# Sc2InN3 (C2/m): adjusting the biaxial strain in the (001) plane to set the minimum direct gap

The question is at which biaxial strain in the (001) plane the minimum direct gap of Sc2InN3 (C2/m) reaches 1.02 eV, within 0.01 eV. I answered it with LDA calculations in GPAW. We can run the calculations at -0.8, 0, +0.8 and +1.6 % and at no other setting.

A first calculation at 0 % returns 0.97 eV. This falls short of the target. A second run at +1.6 % is needed to see which way to move, and it gives 1.07 eV.

A linear estimate from the last two points puts the target near +0.80 %. The closest setting that can be run is +0.8 %, and it gives 1.02 eV. With this result inside the tolerance, the search is complete after three runs.